## Search for a target formation energy among crystals of three elements

Among 13 crystals of three elements, a crystal is sought whose formation energy equals -0.705 eV/atom, within 0.100 eV/atom. Each candidate is calculated in turn with PBE+U in VASP 6.6.1. Listed below is the mean atomic mass of each candidate, known before the search.

```
candidate,mean atomic mass (u)
RbGd3F10 (Fm-3m),53.37
Ca5Cr5O14 (P-3m1),28.51
PrGd2Ru (Pnma),139.12
Gd2Al5Ag5 (Pmmm),82.40
MnAgF3 (R-3),43.96
Gd2Pd2Ge (Fdd2),119.99
EuAu4Sn2 (I4/mcm),168.18
RbMn3F10 (Pmma),31.45
Gd4GeSb7 (P1),129.50
Cs3VF8 (P6_3mc),50.14
GdNi4C (P6/mmm),67.34
FeAg4F7 (F-43m),51.69
MnGa4O7 (Cmcm),37.15
```

Previous results show a trend within crystals of three elements: a higher mean atomic mass mostly goes with a higher formation energy. The search uses this to choose. The search starts with Gd2Pd2Ge, whose formation energy is found to be -0.815 eV/atom. Since the result falls short of the target, the next candidate is Gd4GeSb7, with a higher mean atomic mass of 129.50 u. Its result is -0.699 eV/atom. The result matches the target of -0.705 eV/atom within the tolerance, so this is the crystal that was looked for.